**Finding the biaxial strain in the (001) plane that gives ScNbSi2O8 (I-4m2) the wanted minimum direct gap**

For ScNbSi2O8 (I-4m2), we want the biaxial strain in the (001) plane at which its minimum direct gap equals 2.942 eV within 0.020 eV. Runs with PBE in GPAW settle this. Calculations were possible only at 0, +1.2, +2.4 and +3.6 %.

The first run, at +2.4 %, gives 2.842 eV. The result falls short of the target, and one run gives no direction, so the next run is at 0 %. It gives 3.041 eV. From the last two runs, a linear estimate gives about +1.2 %. We take the nearest available setting, +1.2 %, and obtain 2.943 eV. The result is within the tolerance, so the search is complete after three runs in total.